**Searching crystals of space group P3m1 for a target maximum zone-centre phonon frequency without LO shift**

One at a time, candidates from 9 crystals of space group P3m1 are calculated with r2SCAN in VASP until one shows a maximum zone-centre phonon frequency without LO shift of 244 cm⁻¹, within 30 cm⁻¹.

Below, each candidate is listed with its mean atomic mass, which is already known.

| candidate | mean atomic mass (u) |
|---|---|
| AlB2PN2 | 17.9 |
| MgGeN2 | 31.2 |
| Cd2TeSe | 107.8 |
| InAgAsCl | 83.3 |
| SrAlGeH | 47.1 |
| Al2GaSbAs2 | 65.9 |
| GaInN2 | 53.1 |
| Hg4TeSeS2 | 134.1 |
| YScIn2N4 | 52.4 |

Earlier results for crystals of space group P3m1 show that those with a higher mean atomic mass mostly have a lower maximum zone-centre phonon frequency without LO shift. This relation guides the choice among the candidates. The first candidate is GaInN2, whose maximum zone-centre phonon frequency without LO shift comes out as 661 cm⁻¹. The value exceeds the target, so the search moves to a higher mean atomic mass, taking Cd2TeSe (107.8 u). Its result is 174 cm⁻¹. To raise the value, a crystal with a lower mean atomic mass is needed. InAgAsCl, with 83.3 u, gives 236 cm⁻¹. With this result the search is complete after three runs, and this crystal is the one sought.